We want to find the strain along [001] under uniaxial stress at which Ba2TiSnO6 (P4/mmm) has a mean nearest-neighbour distance of 2.2002 Å, give or take 0.0004 Å. The runs use CHGNet 0.3.0 in the chgnet package. The set of settings that can be run is fixed to 0, +0.75, +1.5 and +2.25 %.

Running at +1.5 % first, we obtain 2.1978 Å.

We know that stretching a crystal usually moves its atoms apart. With the current value too low, the workflow steps to +2.25 % and obtains 2.2002 Å. This is within the tolerance of the target, so the search stops here.